Here the aim is to adjust the share of Ni replaced by Al until the lattice parameter c of BaNiO2 (Cmcm) comes within 0.01 Å of 4.71 Å. Each run is a calculation with HSE06 in the unnamed code. The available settings are limited to 0, 6.25, 12.5 and 25 %, and the answer must be sought among these.

A first calculation is made at 0 %. The result is 4.79 Å. Since the first run sat at the edge of the available settings and its value was too high, the remaining settings all lie on one side. Of these, 6.25 % is tried next and gives 4.77 Å. If we draw a straight line through the last two runs, it meets the target at roughly 25.0 %. We therefore take the nearest available setting, 25 %, and obtain 4.71 Å. This lies within the tolerance, and we stop the search at this point.